Progress on screening crystals that contain mercury by Young's modulus

Which of these 9 crystals that contain mercury has a Young's modulus of 24.21 GPa, within 0.60 GPa? We calculate the Young's modulus one candidate at a time with PET-OMAD-S in UPET. Here is the mean nearest-neighbour distance of every candidate, as found in earlier calculations.

| candidate | mean nearest-neighbour distance (Å) |
|---|---|
| Mg2ZnHgTe3Se (Pm) | 2.6518 |
| Hg5Se2S3 (I-4m2) | 2.5788 |
| ZnHgS2 (P-4m2) | 2.3849 |
| CdHg2S3 (Cm) | 2.5318 |
| RbHgBr3 (cubic perovskite) | 2.9830 |
| MgZnHgTe3 (P3m1) | 2.7200 |
| Hg8SeS7 (P3m1) | 2.5477 |
| NaAgHgTe2 (P-4m2) | 2.8840 |
| Ga2HgSe4 (I-4) | 2.4565 |

Earlier results for crystals that contain mercury show that those with a larger mean nearest-neighbour distance mostly have a lower Young's modulus. We use this to guide the choice.

Our first calculation, for Hg8SeS7, gives 37.20 GPa. The value is too high, so we went for MgZnHgTe3, which has a larger mean nearest-neighbour distance of 2.7200 Å. It gives 35.68 GPa. That is too high, so we moved to a crystal with a larger mean nearest-neighbour distance: NaAgHgTe2, at 2.8840 Å. It gives 33.20 GPa. Too high. Going to a larger mean nearest-neighbour distance, we tried RbHgBr3 (2.9830 Å) and got 24.45 GPa. This crystal meets the target of 24.21 GPa, which completes the search.